### Maximum atomic spin moment across crystals of space group Cmmm: progress toward a match

Which of 14 crystals of space group Cmmm has a maximum atomic spin moment of 1.502 μB, within 0.100 μB? To answer this, we calculated the maximum atomic spin moment of the candidates one at a time, with PBEsol in VASP.

The mean nearest-neighbour distance of each candidate is known from earlier calculations and is listed in the table below.

```
candidate    mean nearest-neighbour distance (Å)
Ni3Pt                                      2.541
Fe2Ni2PdPt3                                2.622
HfTi2CrN4                                  2.098
MnFeCo                                     2.405
ZrFeH2                                     1.915
HfTi2TaO8                                  1.991
HfVS4                                      2.371
Mn2FePd3                                   2.643
Co3Cu2Pt                                   2.430
Mn3Zn2Ag                                   2.646
CrIrO4                                     1.910
Co3Pd                                      2.536
MnFePdPt                                   2.601
CaCoF4                                     2.056
```

The selection was guided by the trend seen earlier for crystals of space group Cmmm, in which a larger mean nearest-neighbour distance mostly comes with a larger maximum atomic spin moment.

The first candidate was Mn3Zn2Ag, whose maximum atomic spin moment came out as 3.333 μB. With the value above the target, we moved to HfTi2CrN4, whose mean nearest-neighbour distance of 2.098 Å is smaller, and found 1.451 μB. This is the crystal that was sought, so the search ended here after two runs.